# Screening crystals of space group R3 that contain phosphorus for a given bulk modulus

The aim was to find, among 14 crystals of space group R3 that contain phosphorus, a crystal whose bulk modulus is 55.35 GPa to within 2.00 GPa. Each candidate was calculated separately using MACE-MPA-0 in MACE.

The table below gives the formation energy of the candidates, taken from earlier calculations.

```
candidate       formation energy (eV/atom)
AlGa4InP6                            −0.41
GaIn6P7                              −0.25
Ga5InAs4P2                           −0.34
Ga5SbAs4P2                           −0.24
In8AsP7                              −0.09
Ti3CuAgP6TeO24                       −2.33
SnSbPS6                              −0.08
Al8AsP7                              −0.44
Pt4SbP7                              −0.58
Ni4P3S5                              −0.34
In6SbAs4P                            −0.22
InSnPS6                              −0.16
Li2BiPO6                             −1.74
Ag6AsPO6                             −0.78
```

The choice of the next candidate is guided by earlier results for crystals of space group R3 that contain phosphorus, in which a higher formation energy mostly coincided with a lower bulk modulus. The calculation for AlGa4InP6, the first candidate, gives 80.63 GPa. The value is too high. Moving to a higher formation energy, the next candidate was SnSbPS6, with −0.08 eV/atom, and it gave 41.25 GPa. Draw a straight line through the last two points. It reaches the target at a formation energy of roughly −0.20 eV/atom. In6SbAs4P, at −0.22 eV/atom, is the closest match left. It gives 51.02 GPa. A linear estimate from the last two results points to a formation energy near −0.28 eV/atom. The closest remaining candidate is GaIn6P7, at −0.25 eV/atom, which gives 69.79 GPa. That is too high, so the next candidate should have a higher formation energy: Ga5SbAs4P2, at −0.24 eV/atom. It gave 55.18 GPa. That matches the target of 55.35 GPa, so this crystal is the one looked for.